## Search among crystals that contain cadmium for a wanted minimum direct gap

Among 9 crystals that contain cadmium, we looked for a crystal with a minimum direct gap of 1.425 eV, within 0.050 eV. Each candidate was calculated separately with WC in Quantum ESPRESSO. The calculations started from crystal structures that had been relaxed with r2SCAN.

The table below gives the mean atomic mass of every candidate, which was known beforehand.

| candidate | structure | mean atomic mass (u) |
|---|---|---|
| Mg4Cd3O7 | Imm2 | 39.0 |
| Zn2Cd2SeS3 | R3m | 66.3 |
| MgCdS2 | P3m1 | 50.2 |
| Na2CdSiO4 | C222_1 | 31.3 |
| Mg2Cd4Se3S3 | P3m1 | 69.3 |
| Cd2HgC3N6 | C2/m | 45.5 |
| Ba2CdN2 | I4/mmm | 83.0 |
| CdS | NiAs type | 72.2 |
| Zn4CdS5 | R3m | 53.4 |

For crystals that contain cadmium, earlier results had shown that the mean atomic mass and the minimum direct gap mostly moved in opposite directions, with a higher mean atomic mass giving a smaller minimum direct gap. We relied on this when choosing. Ba2CdN2 was taken first, and its minimum direct gap came out at 0.439 eV. Since the value was too low, the next candidate had a lower mean atomic mass. This was Zn2Cd2SeS3, with a mean atomic mass of 66.3 u, and it gave 0.351 eV. With Zn2Cd2SeS3, the result moved away from the target although the rule of thumb suggested otherwise, so the mean atomic mass was not the only factor at work. The search continued. With the result too low, we chose Cd2HgC3N6, whose mean atomic mass of 45.5 u was lower. Its calculation gave 1.398 eV. That result matched 1.425 eV within the tolerance, so the search stopped after three runs.